At which biaxial strain in the (001) plane does the minimum direct gap of AlGaO3 (C2/m) reach 3.21 eV, within 0.02 eV? Calculations with PBEsol in VASP 6.6.1 answer this. The possible settings are -0.75, 0, +0.75 and +1.5 %. Values between them were not calculated.

A first calculation at +0.75 % yields 3.36 eV.

The result is too high. A second run at +1.5 % shows the direction. It gives 3.21 eV.

This is within the tolerance, and the search ended.